We ask at which share of N replaced by C the lattice parameter c of ZrHfN2 (C2/m) reaches 5.5542 Å, within 0.0020 Å, and answer with PBEsol calculations in VASP. We treat the settings as a discrete list: 0, 6.25, 12.5 and 25 %. A run at any value outside this list is not possible.

We start with 12.5 % and obtain 5.5743 Å. That is too high, and one run does not show which way to go, so we try 25 %. It gives 5.5888 Å.

The last step goes the wrong way, so we try 6.25 %, on the other side. It gives 5.5681 Å. The direction is right and the step too short, so we continue to 0 % and obtain 5.5532 Å. With this value inside the tolerance, the search is complete after four runs.